The transverse strain of TiNbN2 (P4/mmm) depends on the strain along [110] under uniaxial stress. The aim is a value of -0.070 %, within 0.020 %. The runs use rev-vdW-DF2 in VASP 6.6.1. Calculations are available only at -1, -0.5, +0.5 and +1 %.

At +1 %, the first run gives -0.150 %. A result that is too low calls for a change of setting. The change is chosen because a crystal that is stretched in one direction usually shrinks across it. -0.5 % is taken next. It yields 0.078 %. By a straight line through the last two results, the target lies at about +0.47 %. Of the available settings, +0.5 % is nearest. It yields -0.076 %. The target of -0.070 % is reached within the tolerance. The search ends after three runs.